Surface energy among films that contain indium

Among 9 films that contain indium, which has a surface energy of 0.9 J/m², within 0.1 J/m²? We calculate the surface energy for one candidate after another with PBE in the unnamed code. Earlier calculations give the following values of mean nearest-neighbour distance for the candidates.

| candidate | crystal structure | film | mean nearest-neighbour distance (Å) |
|---|---|---|---|
| InB3Sb2P2(11-20) | R3m | 5.6 Å | 2.12 |
| In2BSb2P(11-20) | P3m1 | 8.4 Å | 2.43 |
| AlInAs2(11-20) | R3m | 4.2 Å | 2.48 |
| In4P3N(11-20) | R3m | 4.1 Å | 2.35 |
| ScInO3(11-20) | R3c | 8.2 Å | 2.06 |
| GaIn4Sb5(11-20) | R3m | 4.6 Å | 2.77 |
| In2WO6(001) | P4_2/mnm | 4.8 Å | 1.98 |
| AlIn4Sb3N2(11-20) | R3m | 8.3 Å | 2.39 |
| GaInAsP(010) | Cm | 8.2 Å | 2.45 |

Earlier results for films that contain indium show that those with a larger mean nearest-neighbour distance mostly have a lower surface energy. This guides the choice of the next candidate. For InB3Sb2P2(11-20), the first candidate, the calculation gives 0.7 J/m². The result falls short of the target. We therefore choose In2WO6(001), whose mean nearest-neighbour distance is smaller (1.98 Å), and obtain 1.3 J/m². Linear estimate from the last two points: a mean nearest-neighbour distance of about 2.07 Å. The closest remaining candidate is ScInO3(11-20), at 2.06 Å, which gives 1.2 J/m². After three runs, the interval for mean nearest-neighbour distance has narrowed to 2.06 Å to 2.12 Å. This follows from the results and from the rule used to choose each candidate. Since no untried candidate lies in the interval, no further run is made. The closest value found was 0.7 J/m², obtained for InB3Sb2P2(11-20).